The goal is a band gap of 0.74 eV, within 0.10 eV, found among 12 crystals that contain magnesium. The band gap of each candidate is calculated in turn with PBEsol in VASP 6.6.1. We have the mean nearest-neighbour distance for all candidates from earlier calculations. They are listed here.

| candidate | mean nearest-neighbour distance (Å) |
|---|---|
| MgGeO2 (Cmc2_1) | 1.93 |
| MgZrGaRu (F-43m) | 2.78 |
| MgZnCdO3 (Imm2) | 2.02 |
| MgZnSi2S6 (P1) | 2.15 |
| MgScGaC2 (P-4m2) | 2.25 |
| MgMoN2 (P6_3/mmc) | 2.12 |
| MgZn4O5 (Cm) | 1.97 |
| LiMgAgSn (F-43m) | 2.88 |
| Mg5ZnS6 (P4/mmm) | 2.55 |
| MgHgW2O8 (P2) | 1.90 |
| NaMg (Pmmn) | 3.26 |
| RbMgCl3 (P6_3/mmc) | 2.69 |

We can use a trend seen before in crystals that contain magnesium: a larger mean nearest-neighbour distance mostly comes with a smaller band gap. It points to the next candidate. First up is MgGeO2, with a band gap of 1.78 eV. Since the result is too high, we turn to MgScGaC2, which has a larger mean nearest-neighbour distance (2.25 Å). It gives 0.15 eV. By a linear estimate, the target needs a mean nearest-neighbour distance of about 2.13 Å. Among the remaining crystals, MgMoN2 is closest at 2.12 Å. Its result is 0.73 eV. This crystal meets the target, and we stop.